Searching crystals that contain tin for a target mean nearest-neighbour distance

This search covers 9 crystals that contain tin. The goal is a mean nearest-neighbour distance of 2.4047 Å, within 0.0400 Å. Each candidate is calculated in turn with PET-OMAD-S in UPET 0.3.1. The mean atomic masses of all candidates are known in advance. They are shown below.

```
candidate              mean atomic mass (u)
Mg4SnTe4Se (R3m)                      80.53
GeSnC (P3m1)                          67.78
Hf4SiGeSn2O16 (P-4m2)                 54.50
Li2SnPbTe4 (I-4)                     106.27
Ge3Sn4C (P-43m)                       88.09
CaHfCd2Sn4 (P4/mmm)                  114.78
Ti2SnPbS6 (P4/mmm)                    61.40
SrSn (Cmcm)                          103.16
Mg2Zn3SnSe3S3 (P31m)                  58.05
```

For crystals that contain tin, earlier data link mean atomic mass and mean nearest-neighbour distance. A higher mean atomic mass mostly comes with a larger mean nearest-neighbour distance. The search follows this link.

The first candidate is Li2SnPbTe4. Its mean nearest-neighbour distance comes out as 2.7906 Å. The value exceeds the target. The search moves to a lower mean atomic mass. Ge3Sn4C has 88.09 u and gives 2.4042 Å. The result is within the tolerance of the target. This crystal is the answer, found after two runs.